Which biaxial strain in the (0001) plane brings the density of states near the Fermi level of TaCrS4 (P-6m2) to 0.45 states/eV per atom, within 0.01 states/eV per atom, was established by successive PBE calculations with CP2K. The crystal structures used in these calculations had previously been relaxed with rev-vdW-DF2. Calculations are available only at 0, +1.5, +3 and +4.5 %, so the search is confined to these settings.

The value obtained at 0 %, the starting point, is 0.41 states/eV per atom. With the first run placed at one end of the range of settings and its result too low, the remaining candidates all lay on one side, and the following run, at +1.5 %, gave 0.45 states/eV per atom. This is close enough to the target of 0.45 states/eV per atom, and the search ended after two runs.